## Search for the share of P replaced by As at which LiZnP (half-Heusler) reaches a target density

Which share of P replaced by As gives LiZnP (half-Heusler) a density of 4.02 g/cm³, within 0.05 g/cm³? This is determined with PBEsol in VASP. No settings other than 0, 25, 50, 75 and 100 % are available for runs.

A first run at 100 % yields 4.80 g/cm³.

Because the first run, at the end of the range, already came out too high, the search moves to the remaining side and continues with 50 %: 4.31 g/cm³.

The last two runs, joined by a straight line, put the target at about 20 %. The run at 25 %, nearest available, gives 4.04 g/cm³.

This is within the tolerance. The search is complete after three runs.